Calculations with PBE in GPAW 26.7.0 were used to find which of 12 crystals of space group Cm that contain selenium has a band gap of 0.280 eV, within 0.040 eV. We calculated one candidate at a time. The following table reports, for each candidate, the formation energy obtained in earlier calculations.

```
candidate      formation energy (eV/atom)
BiSb3Te4Se2                       −0.1860
Zn5Cd5Se8S2                       −0.6611
MgPb4Se2S3                        −0.6827
Cd4Se3S                           −0.6321
Mg4Cd2Te3Se2S                     −0.8766
In2Sb2Te5Se                       −0.2037
Ge3SnTe3Se                        −0.1608
Cd3Pb2TeSe4                       −0.4744
CdHgSn3Se5                        −0.3675
Ga4Se2SI                          −0.3422
In4Te2SeS                         −0.3508
LuTa2AlSe8                        −0.7776
```

Among crystals of space group Cm that contain selenium, a higher formation energy mostly goes with a smaller band gap, according to earlier results. We use this to guide the search. We started with Cd3Pb2TeSe4, which gave 1.056 eV. With the result above the target, we turned to Ge3SnTe3Se, whose formation energy of −0.1608 eV/atom is higher. It yielded 0.278 eV. It is therefore the crystal that was looked for. The search required two runs.